The task is to find out at which biaxial strain in the (001) plane the band gap of NaPF6 (Fm-3m) equals 9.709 eV, within 0.020 eV, using calculations with HSE06@PBE in GPAW 26.7.0. A different method, r2SCAN, was used earlier to relax the crystal structures. For this question, the runs are limited to 0, +1.5, +3 and +4.5 %. Other settings cannot be computed here.

Our first run is at +3 %. It gives 9.606 eV. The result is too low, but a single run does not show which way to move. A second run at +4.5 % gives 9.493 eV. The linear estimate from the last two runs is about +1.6 %. The closest setting we can use is +1.5 %, which gives 9.721 eV. We have hit the target of 9.709 eV closely enough, so no more runs are needed. In total the search took three runs.